A search of gallium-doped crystals that contain carbon for a given substitution energy

The target is a substitution energy of 1.4 eV, within 0.1 eV, among 8 gallium-doped crystals that contain carbon. Calculations with PET-MAD-S 1.6 in UPET 0.3.1 were done for one candidate at a time.

Earlier calculations give the change in volume per atom for every candidate, as shown in the following table.

| candidate | crystal structure | defect | change in volume (%) |
|---|---|---|---|
| VAlC2 | R3m | Ga-doped, cell of 28 atoms | 0.3 |
| SnC | P6_3mc | Ga-doped, cell of 32 atoms | −1.2 |
| Ti2AlC | P6_3/mmc | Ga-doped, cell of 32 atoms | −0.2 |
| Si3Ge2SnC2 | P3m1 | Ga-doped, cell of 32 atoms | −1.9 |
| TaSiC2 | P3m1 | Ga-doped, cell of 48 atoms | 0.8 |
| VSiC2 | P3m1 | Ga-doped, cell of 32 atoms | 1.1 |
| TiSiC2 | P6_3mc | Ga-doped, cell of 32 atoms | 0.9 |
| TiTaAlC | P-3m1 | Ga-doped, cell of 32 atoms | −0.3 |

In earlier results for gallium-doped crystals that contain carbon, the change in volume per atom and the substitution energy mostly rise together, with a larger change in volume per atom going with a higher substitution energy, and this guided the choice.

For the first candidate, Ga-doped Si3Ge2SnC2, the substitution energy is −0.7 eV.

As this is too low, a crystal with a larger change in volume per atom was needed, and Ga-doped TaSiC2, at 0.8 %, gives 1.0 eV.

Since the result is too low, I moved to Ga-doped VSiC2, whose change in volume per atom is larger at 1.1 %, and this gives 1.4 eV.

This is close enough to 1.4 eV to meet the tolerance, so this crystal is the one that was wanted.